# Finding the thickness of a film with (001) faces that gives LiScO2 (P4_12_12) a chosen electron affinity

The question is this. At which thickness of a film with (001) faces does the electron affinity of LiScO2 (P4_12_12) reach 1.484 eV, within 0.004 eV? We answer it with calculations using rSCAN in VASP. Before these calculations, each structure had been relaxed with r2SCAN. Runs can only be made at 4.9, 6.6, 8.2 and 9.9 Å.

A first calculation at 9.9 Å gives 1.402 eV.

The opening run, at one extreme of the settings, fell short of the target. Because of this, only settings on one side are left. We try 8.2 Å next and obtain 1.438 eV.

That step brought us closer but did not reach the target. We go on to 4.9 Å and obtain 1.484 eV.

We are now within the tolerance, and the search is complete.

Here are all the runs from this text, set out in order. The first row is the first run made.

```
thickness (Å)	electron affinity (eV)
9.9	1.402
8.2	1.438
4.9	1.484
```